**Choosing the strain along [0001] under uniaxial stress for a target volume per atom in GePb2C (R3m)**

The task is to find the strain along [0001] under uniaxial stress at which the volume per atom of GePb2C (R3m) reaches 25.349 Å³, within 0.020 Å³. We answer this with r2SCAN calculations in VASP. You can pick from -0.75, 0, +0.75 and +1.5 %, and no other settings are possible for the runs.

The first setting is 0 %, which gives 25.206 Å³. A value that is too low has to be corrected, and because stretching a crystal usually gives it more volume, the correction means going to +0.75 %. That run gives 25.302 Å³. We moved in the right direction but are not there yet. The next run, further on at +1.5 %, gives 25.398 Å³. No available setting hits the target. The settings +0.75 % and +1.5 % are neighbours, and 25.349 Å³ falls between their results without either coming close enough. The best we have is +0.75 %, which gives 25.302 Å³. Interpolating linearly between them, the target would be reached at about +1.12 %.